Goal: a minimum direct gap of 1.31 eV for CdSe (wurtzite), within 0.03 eV, by choice of thickness of a film with (10-10) faces. The runs are done with PBE in GPAW 26.7.0. Only the settings 3.8, 7.6, 11.4 and 15.2 Å are available for runs.

Starting at 3.8 Å gives 1.69 eV. The first result, taken at an end of the range, was too high. This leaves only one direction open. Running with 11.4 Å gives 1.13 eV. Between 3.8 Å and 11.4 Å the target must be reached, so 7.6 Å comes next. It gives 1.32 eV. This meets the target of 1.31 eV within the tolerance, and the search stops.